**Search among crystals of four elements for a target maximum zone-centre phonon frequency without LO shift**

Among 15 crystals of four elements, one with a maximum zone-centre phonon frequency without LO shift of 612 cm⁻¹, within 20 cm⁻¹, was sought. Candidates were calculated one after another with PET-OMAD-S in UPET 0.3.1.

Earlier calculations had already given the volume per atom for every candidate. These values are shown in the table.

```
candidate	volume per atom (Å³)
Ag4HgRh2Si (R3m)	15.63
AlAgRuW (F-43m)	14.92
Ga3In2Sb2As3 (Imm2)	27.17
ZrTiNb4N6 (C2)	10.53
CaMg2BiP (P3m1)	25.10
Mg5ZnSeS5 (P2)	22.52
Zr3TiNb2N6 (Pm)	10.96
HfTiWSi6 (P2)	14.24
ZrHfSiN3 (I4mm)	10.56
Li6CrSiO8 (Pm)	10.22
K4ZnSbAs (R3m)	38.46
KNaMg2As2 (P4mm)	24.73
Li2Ga2SnAs (P3m1)	19.17
Cu2HgGeS4 (I-42m)	19.43
Sc3GaIn2N6 (C2/m)	11.40
```

For crystals of four elements, earlier results indicated that the maximum zone-centre phonon frequency without LO shift was mostly lower when the volume per atom was larger. Candidates were picked on that basis. Candidate 1, Li2Ga2SnAs, gave a maximum zone-centre phonon frequency without LO shift of 253 cm⁻¹. Too low. A smaller volume per atom was sought, and Li6CrSiO8, at 10.22 Å³, gave 917 cm⁻¹. A straight line through the last two results put the target at a volume per atom of about 14.33 Å³. Of the remaining candidates, HfTiWSi6 came nearest (14.24 Å³) and gave 397 cm⁻¹. The last two results, joined by a straight line, pointed to a volume per atom of about 12.58 Å³. Among the remaining crystals, Sc3GaIn2N6 was closest at 11.40 Å³, giving 586 cm⁻¹. A linear estimate from the last two results placed the target near a volume per atom of 11.01 Å³. The closest candidate left was Zr3TiNb2N6, at 10.96 Å³, which gave 611 cm⁻¹. This crystal met the target, so the search stopped here.